# Searching crystals that contain bismuth for a target elastic constant C11

Which of 15 crystals that contain bismuth has an elastic constant C11 of 256.29 GPa, within 8.00 GPa? We calculate the elastic constant C11 for one candidate at a time, with PET-OMAD-S+D3(BJ) in UPET 0.3.1.

For each candidate, the volume per atom comes from earlier calculations. They are listed here.

```
candidate,structure,volume per atom (Å³)
BiSb3S6,R3m,22.739
GaBiSO6,P312,11.071
Li2BiPO6,R3,9.865
Li2VBiO6,R3,10.492
Bi2TeSeS,R3m,27.305
GaBiSeO6,P312,11.822
BiPS4,I-4,21.729
BiSbTeSe2,R3m,27.209
In5BiSb4,R3m,33.982
In4GeBi2Te,I-42m,33.708
GaBiTeO6,P312,12.890
BiSbTe2S,R3m,27.851
BiSb3Se6,R3m,25.252
Li2NbBiO6,R3,11.242
ScBi2SbS6,R3m,22.479
```

A rule of thumb guides the next pick. In earlier results for crystals that contain bismuth, those with a larger volume per atom mostly have a lower elastic constant C11.

1. First up is BiPS4, with an elastic constant C11 of 83.20 GPa.
2. That is too low. So the next crystal should have a smaller volume per atom. We pick Li2BiPO6, with 9.865 Å³. It gives 256.14 GPa.

So the search has found its crystal. It took two runs.